### Rh (fcc): solving for the strain along [111] under uniaxial stress at a wanted volume per atom

Question: at what strain along [111] under uniaxial stress does the volume per atom of Rh (fcc) reach 13.82 Å³, within 0.01 Å³? I answered this with MEAM calculations in LAMMPS 22 Jul 2025. There are no runs outside -1.2, 0, +1.2 and +2.4 %, so intermediate settings cannot be checked.

I began at 0 % and got 13.72 Å³. Current result: too low. Stretching a crystal usually gives it more volume, so the correction points one way, and +2.4 % is the next run. It gives 13.92 Å³. Fitting a line through the last two results puts the target near +1.2 %. I ran the nearest setting, +1.2 %: 13.82 Å³. That is within the tolerance of the target, so the search stops here after three runs.